We look for the share of P replaced by N at which the longitudinal speed of sound of TaNbP2 (C2) equals 6.87 km/s, allowing a tolerance of 0.06 km/s. The answer comes from calculations with PET-OMat-S in UPET. Keep in mind that runs exist only for 33.3, 66.7, 83.3 and 100 %, so the answer must be one of these settings.

We begin at 100 %, where the calculation gives 7.38 km/s.

The search began at one boundary of the settings, where the value proved too high. Moving to the only side left, it tries 66.7 % and finds 6.39 km/s.

The last two results, joined by a straight line, reach the target at about 83 %. Taking the nearest available setting, 83.3 %, gives 6.89 km/s.

The value is within the tolerance, which completes the search after three runs.

The table below lists every run described above, in the order in which it was carried out.

```
share replaced (%)  longitudinal speed of sound (km/s)
100                                               7.38
66.7                                              6.39
83.3                                              6.89
```